The aim here is to find the strain along [010] under uniaxial stress at which BaSrZr2O6 (Pmm2) has a volume per atom of 14.39 Å³ to within 0.01 Å³. We address this with PBEsol in VASP 6.6.1. Runs are available at -1.5, -1, -0.5 and 0 % and at no other settings.

A first run at −1 % returns 14.32 Å³. The value so far is too low. Since stretching a crystal usually gives it more volume, the next run moved to 0 %, which gave 14.40 Å³. This is within the tolerance of the target value, so the search ends here after two runs.